# Screening crystals of two elements by volume per atom

Calculations with SCAN in VASP 6.6.1 search 15 crystals of two elements for a volume per atom of 16.20 Å³, within 0.60 Å³, one candidate at a time. We already know the mean atomic mass of every candidate and list it below.

| candidate | mean atomic mass (u) |
|---|---|
| CdO (wurtzite) | 64.20 |
| Li3As (Fm-3m) | 23.94 |
| LiAl (Fd-3m) | 16.96 |
| MnIr (P4/mmm) | 123.58 |
| Mg3As2 (Pn-3m) | 44.55 |
| TiC (rock salt) | 29.94 |
| MoS2 (rutile) | 53.36 |
| PO2 (fluorite) | 20.99 |
| ScTa (P4/mmm) | 112.95 |
| TiO2 (P4_2/nmc) | 26.62 |
| Si3N4 (I-43d) | 20.04 |
| SrCl2 (Pnnm) | 52.84 |
| CoSi (CsCl type) | 43.51 |
| LiNb (CsCl type) | 49.92 |
| Ge9Pb (R3m) | 86.09 |

Earlier results indicate that, within crystals of two elements, the volume per atom is mostly larger where the mean atomic mass is higher. This trend guides the selection.

1. First in line is Ge9Pb, with a calculated volume per atom of 24.63 Å³.
2. That is too high, so the next candidate has a lower mean atomic mass: Mg3As2, at 44.55 u. It gives 23.18 Å³.
3. Since the value is too high, the search moves to LiAl, whose mean atomic mass is lower at 16.96 u. Its result is 15.78 Å³.

This crystal fits the target of 16.20 Å³, and the search concludes after three runs in total.